### Searching films with (110) faces that contain rhodium for a wanted maximum atomic spin moment

Suppose we need a maximum atomic spin moment of 3.63 μB, within 0.09 μB, and have 9 films with (110) faces that contain rhodium to choose from. Using PBEsol in GPAW, we calculate the maximum atomic spin moment of one candidate after another. Earlier calculations give the density of states near the Fermi level of each candidate:

```
candidate,crystal structure,film,DOS within 0.2 eV of the Fermi level (states/eV per atom)
In2Fe3Rh5(110),–,"10 Å, In at the surface",0.72
Ti5Al3Rh2(110),–,"10 Å, Rh at the surface",1.03
FePdRh2(110),–,"8 Å, Fe at the surface",1.37
MnRh2Ge(110),Heusler,4.3 Å,0.64
MnRh2Re(110),–,"8 Å, Re at the surface",1.24
FeRh(110),CsCl type,10.5 Å,0.90
MgFeRh2(110),–,"8 Å, Mg at the surface",0.76
Mn2Fe3Rh5(110),–,"10 Å, Mn at the surface",1.03
AlCo2Rh(110),Pmmm,6.3 Å,1.23
```

For films with (110) faces that contain rhodium, earlier results suggest that the maximum atomic spin moment is mostly smaller when the density of states near the Fermi level is higher. We let this guide the search. The first candidate is In2Fe3Rh5(110), with a maximum atomic spin moment of 3.14 μB. The result is below the target, so we move to a lower density of states near the Fermi level. The crystal MnRh2Ge(110), at 0.64 states/eV per atom, gives 3.71 μB. So this is the crystal we wanted, found after two runs.